## Searching among crystals that contain indium for a chosen effective electron mass

The aim is to find which of 10 crystals that contain indium has an effective electron mass of 0.28 mₑ, within 0.01 mₑ. The effective electron mass is calculated with PBE+D3 in CP2K 2026.2, one candidate at a time. For each candidate, the band gap has been computed before. The following table lists these values.

| candidate | band gap (eV) |
|---|---|
| AlGa2InO6 (Cm) | 1.686 |
| Al7InSb4As2P2 (Cm) | 0.695 |
| AlGa2InS6 (Cm) | 1.001 |
| Ga2InBiO6 (R-3) | 1.720 |
| LuAlGaInO6 (Cm) | 2.015 |
| AlGa2InSe6 (Cm) | 0.370 |
| AlGa4InAs6 (C222) | 0.311 |
| Al2In3As4P (R3m) | 0.308 |
| AlIn3SbP3 (R3m) | 0.320 |
| AlInO3 (R3c) | 2.254 |

The search is guided by a trend seen in earlier results for crystals that contain indium, where a larger band gap mostly comes with a larger effective electron mass. For AlGa4InAs6, the first candidate, the result is 0.02 mₑ. The result lies below the target, so the next choice is AlGa2InS6, with a larger band gap of 1.001 eV. This gives 0.17 mₑ. Joining the last two results with a straight line points to a band gap of about 1.507 eV. Among those still untried, AlGa2InO6 (1.686 eV) is nearest, and its result is 0.23 mₑ. To raise the value toward the target, we move to a larger band gap with LuAlGaInO6, whose band gap is 2.015 eV. Its result is 0.28 mₑ. Its result matches the target of 0.28 mₑ within the tolerance, so the search stops after four runs with this crystal.